We want the pressure at which Zn3HgS4 (Pm) has a band gap of 1.748 eV, to within 0.010 eV. The runs use r2SCAN in VASP. Before these calculations, the structures had been relaxed with PBEsol. The available settings are 0, 1.5, 3, 4.5 and 6 GPa. There are no runs at any other setting.

The first run is at 0 GPa and gives 1.635 eV. We started at one end of the settings and landed too low. So the search continues on the only side left, with 1.5 GPa, giving 1.692 eV. A linear estimate from the last two runs gives about 3.0 GPa. The closest available setting is 3 GPa, and it gives 1.742 eV. That meets the target of 1.748 eV within the tolerance, which ends the search.